Band gap of crystals of space group Pc: screening for a target value

Target: band gap of 1.131 eV, within 0.100 eV, among 10 crystals of space group Pc. Method PBEsol, program VASP 6.6.1, one candidate per run. Prior to these calculations, all structures had been relaxed with PBE.

For every candidate the mean atomic mass is known beforehand. It is given below.

\begin{tabular}{lr}
\hline
candidate & mean atomic mass (u) \\
\hline
ZrGeO4 & 38 \\
Mg2SiGeN4 & 26 \\
Zn2GeSnN4 & 47 \\
TaBiP4O10 & 42 \\
Nb2AsP & 73 \\
TaSbP4O10 & 37 \\
Al2In2BiSbP2 & 85 \\
HfTiS4 & 59 \\
Zn2SiGeN4 & 36 \\
HfTiO4 & 48 \\
\hline
\end{tabular}

The selection was guided by earlier results for crystals of space group Pc, according to which those with a higher mean atomic mass mostly have a smaller band gap. The search begins with Mg2SiGeN4, which gives 3.182 eV. Above target, hence a candidate with a higher mean atomic mass: HfTiS4 (mean atomic mass 59 u) gives 0.500 eV. From a straight line through the latest two points, a mean atomic mass of about 51 u is expected. HfTiO4 (48 u) is calculated next: 3.062 eV. Closest result so far: 0.500 eV, for HfTiS4. By the guiding rule and the computed values, the wanted mean atomic mass should fall between 48 u and 59 u. No untried candidate is found there, so the search toward 1.131 eV is closed after three runs.